Solving for strain along [0001] under uniaxial stress: the mean nearest-neighbour distance of NaAlPt3 (P6/mmm)

At which strain along [0001] under uniaxial stress does the mean nearest-neighbour distance of NaAlPt3 (P6/mmm) reach 2.607 Å, within 0.002 Å? PET-OMAD-S calculations in UPET 0.3.1 answer this. Only -2, -1, 0, +1 and +2 % are available as settings for the runs.

The search begins at 0 %, which gives 2.600 Å. The current result is too low. We use the fact that stretching a crystal usually moves its atoms apart and choose +2 % as the next setting. This run gives 2.616 Å. Through the last two results, a straight line hits the target near +0.9 %. At +1 %, the nearest setting we can use, we get 2.608 Å. With this run the target 2.607 Å is met within the tolerance. The search is complete after three runs.